## Selecting from crystals of three elements by band gap

Which of 8 crystals of three elements has a band gap of 1.157 eV, to within 0.200 eV? Each candidate is calculated in turn with r2SCAN+rVV10 in VASP 6.6.1. All structures used here had previously been relaxed with PBE.

The table below gives the known mean atomic mass of every candidate.

```
candidate,structure,mean atomic mass (u)
NiPdSi2,P2_1/m,55
Ga2SbN,P3m1,69
TaAlO4,Cmc2_1,45
LiTaO3,R3c,47
CoNi7Si4,P-3m1,49
Li4BrCl3,R-3m,27
Al3SbP2,P3m1,44
CrAuTe2,P-3m1,126
```

Candidates are picked using a trend seen in earlier results for crystals of three elements, where a higher mean atomic mass mostly goes with a smaller band gap. First, NiPdSi2 is calculated: 0.000 eV. The value is below the target. The next candidate has a lower mean atomic mass: Al3SbP2, at 44 u, which gives 0.546 eV. A straight line through the last two results puts the target at a mean atomic mass of about 32 u. Of the candidates left, Li4BrCl3 comes nearest (27 u), and it gives 5.803 eV. Search closed after three runs. On the evidence gathered, the wanted mean atomic mass should lie between 27 u and 44 u. None of the candidates not yet calculated falls in that window. Of those calculated, Al3SbP2 came nearest, at 0.546 eV.